Which biaxial strain in the (001) plane brings the band gap of Al2Ga2InP5 (I-4m2) to 1.73 eV? We accept results within 0.02 eV. Each run is done with VASP 6.6.1 at the HSE06 level. The crystal structures were relaxed beforehand with PBEsol. Runs can be done at -4.5, -3, -1.5 and 0 % and nowhere else. Any answer has to come from one of these settings.

The first run, at 0 %, gives 2.08 eV.

The opening run used one end of the settings. Its value is above what we want. Only the settings on one side can help now. With -3 %, the result is 1.90 eV.

Drawing a straight line through the last two results gives about -5.8 %. The next run is at -4.5 %, the nearest option. The result is 1.73 eV.

That is close enough to 1.73 eV. We stop after three runs.